Task: find the strain along [100] under uniaxial stress at which the volume per atom of Ge4TeSe2S (Pm) reaches 24.428 Å³, within 0.020 Å³. Calculations with rev-vdW-DF2 in VASP 6.6.1 answer this. Calculations can be set up at 0, +1.2, +2.4 and +3.6 % and at no other settings.

The search begins at 0 %, with a result of 24.133 Å³. Stretching a crystal usually gives it more volume. As the value is too low, +2.4 % is the next setting to try. It gives 24.356 Å³. A straight line through the last two runs reaches the target near +3.2 %. The nearest available setting, +3.6 %, gives 24.472 Å³. Look at +2.4 % and +3.6 %. No other setting lies between them. The target of 24.428 Å³ falls between their results. But both results miss the tolerance. So the search ends with +3.6 % as the closest, at 24.472 Å³. Drawing a straight line between the two results gives about +3.1 %.